Target: density of 5.6 g/cm³, within 0.2 g/cm³, among 10 crystals that contain oxygen. Method MACE-MPA-0+D3(BJ), program MACE 0.3.16, one candidate per run.

The candidates are listed with their known mean atomic masses:

| candidate | mean atomic mass (u) |
|---|---|
| Ba3ZrSn2O9 (Cmmm) | 59.0 |
| LuYSi2O7 (C2) | 39.3 |
| ScBi3O6 (R3) | 76.8 |
| Hf3SnO8 (Pmm2) | 65.2 |
| ZnCd3O4 (P-43m) | 58.3 |
| ScHf2AlO7 (C2) | 49.2 |
| Lu2O3 (P-3m1) | 79.6 |
| KNaTaNbO6 (F-43m) | 43.2 |
| LiHO (Cmcm) | 8.0 |
| ZrTiO4 (I-4m2) | 33.8 |

The selection was guided by earlier results for crystals that contain oxygen, according to which those with a higher mean atomic mass mostly have a higher density.

1. The search begins with ZnCd3O4, which gives 6.3 g/cm³.
2. The value exceeds the target. A lower mean atomic mass is chosen, that of ScHf2AlO7 (49.2 u), giving 6.6 g/cm³.
3. Contrary to expectation, ScHf2AlO7 lies further from the target. So the mean atomic mass alone does not decide the outcome, and the search goes on. To bring the value down, LuYSi2O7 is calculated (mean atomic mass 39.3 u, lower): 5.1 g/cm³.
4. The target corresponds, by a straight line through the two latest results, to a mean atomic mass of about 42.6 u. KNaTaNbO6 is closest at 43.2 u. It gives 5.6 g/cm³.

With this result the search ends, since this crystal is the one being looked for.